For SiS2 (CdI2 type), we look for the share of S replaced by Se that gives a lattice parameter a of 3.2630 Å, accepting a deviation of 0.0005 Å. The runs are done with VASP at the HSE06+D3 level. In this protocol, the allowed settings are fixed to 0, 2.08, 3.12 and 5.56 %. Intermediate settings cannot be run.

We begin with 2.08 %, which yields 3.2612 Å. This is too low, and one point alone does not tell us which way to move. The second run, at 0 %, gives 3.2573 Å.

The last two runs, joined by a straight line, point to roughly 3.0 %. At 3.12 %, the nearest setting available, the result is 3.2632 Å. The target is reached within the tolerance after three runs, and the search is complete.